The task is to find, among 8 crystals of space group R-3m, one with a degree of spin polarisation near the Fermi level of 61 % within 2 %. Candidates are calculated one after another using TPSS in VASP. The geometries come from an earlier relaxation with PBEsol. Each candidate is listed below together with its mean atomic mass, which is known in advance.

| candidate | mean atomic mass (u) |
|---|---|
| NiPd | 82.56 |
| MnCoS2 | 44.50 |
| CoIr | 125.58 |
| CoRu | 80.00 |
| NiPt | 126.89 |
| TaVS2 | 74.00 |
| FeCo | 57.39 |
| CoRh | 80.92 |

For crystals of space group R-3m, previous calculations suggest that the mean atomic mass and the degree of spin polarisation near the Fermi level tend to rise together. We choose the next candidate on that basis. We start with CoIr. Its degree of spin polarisation near the Fermi level is calculated to be 9 %. The result is below the target, so we move to a crystal with a higher mean atomic mass. We choose NiPt (126.89 u), which gives 62 %. That is within the tolerance, so the search ends here after two runs.